Here the goal is a minimum optical phonon frequency of 100.79 cm⁻¹, to within 2.00 cm⁻¹, and the candidates are 9 crystals of space group P-4m2 that contain phosphorus. Using MACE-MPA-0+D3(BJ) in MACE, we calculate them one at a time.

To guide the search, the mean atomic mass of each candidate is listed below:

```
candidate   mean atomic mass (u)
Al3BP2N2                      23
In2AsP                        84
Al2SbP                        52
GaIn3As2P2                    78
In2PN                         69
In2SbP                        96
Ga2SbP                        73
AlInP2                        51
GaIn3P4                       67
```

For crystals of space group P-4m2 that contain phosphorus, earlier results show that mean atomic mass and minimum optical phonon frequency tend to move in opposite directions: a higher mean atomic mass mostly means a lower minimum optical phonon frequency. We use this to pick the next candidate.

The first candidate is Al3BP2N2, with a minimum optical phonon frequency of 157.61 cm⁻¹.

The result is above the target, so we turn to a crystal with a higher mean atomic mass, namely AlInP2 (51 u), which gives 104.62 cm⁻¹.

A straight line through the last two results puts the target at a mean atomic mass of about 53 u. Of the crystals left, Al2SbP comes closest, at 52 u, and it gives 100.32 cm⁻¹.

This crystal fits the target of 100.79 cm⁻¹, and the search ends here.